# Control of lattice parameter b in ZrZnAl2N4 (Pm) by pressure

At which pressure does the lattice parameter b of ZrZnAl2N4 (Pm) come to 3.2716 Å, within 0.0030 Å? This question is addressed by PBEsol calculations performed with VASP. Runs are available exclusively at 0, 3, 6 and 9 GPa, and no intermediate settings were examined.

The search begins at 0 GPa, where the value is 3.2786 Å. The present value is too high. Because pressure usually shortens the lattice parameters, the appropriate next setting is 3 GPa, and this yields 3.2619 Å. Although the results for the adjacent settings 0 GPa and 3 GPa enclose the target of 3.2716 Å, neither is sufficiently close. The search therefore ends without a match, the best result being 3.2786 Å for 0 GPa. Interpolating linearly gives an estimate of roughly 1.3 GPa.